It was to be found at which thickness of a film with (110) faces the electron affinity of MgZnO2 (P4/mmm) comes to 3.391 eV, within 0.007 eV. For this, calculations were run with LDA in VASP. No runs can be made at settings other than 6.3, 8.4, 10.5 and 12.6 Å.

The first run, at 10.5 Å, gave 3.354 eV. Too low a value was obtained, and one run does not show which way to go. A second run at 6.3 Å gave 3.454 eV. With the target between the results at 6.3 Å and 10.5 Å, the run at 8.4 Å, lying between these, was made next and gave 3.392 eV. That meets the target: at 8.4 Å, a value of 3.392 eV was obtained, after three runs in total.